### Finding the pressure at which BeS (zinc blende) reaches a target density

Target: a density of 2.31 g/cm³ for BeS (zinc blende), within 0.01 g/cm³. Setting to vary: pressure. Each value is calculated with r2SCAN in the unnamed plane-wave code. Only -2, -1, 0, 1.8, 4.2, 9, 18, 45 and 60 GPa can be used as settings.

First run: 0 GPa. Result: 2.36 g/cm³.

The current result is too high. We know that pressure raises the density. So we move to -1 GPa. The result there is 2.34 g/cm³.

Draw a straight line through the last two points. It hits the target near -2.5 GPa. The next run is at -2 GPa and gives 2.31 g/cm³.

So -2 GPa is the answer. It gives 2.31 g/cm³, which meets the target of 2.31 g/cm³.

For reference, the full list of runs follows. They are in the order they were done.

\begin{tabular}{lr}
\hline
pressure (GPa) & density (g/cm³) \\
\hline
0 & 2.36 \\
-1 & 2.34 \\
-2 & 2.31 \\
\hline
\end{tabular}